Using PET-OMat-S+D3(BJ) in UPET, we search for the biaxial strain in the (0001) plane at which the strain normal to the plane of In3AsP2 (P3m1) equals 0.9 % within 0.1 %. You can only run the calculation at the following settings: -1.5, -0.75, +0.75 and +1.5 %.

Our first run is at -0.75 %. The result is 0.5 %. So far the value is too low. Since a crystal that is stretched in a plane usually gets thinner across it, the next run uses -1.5 %, which gives 0.9 %. This is within the tolerance, so the search ends here.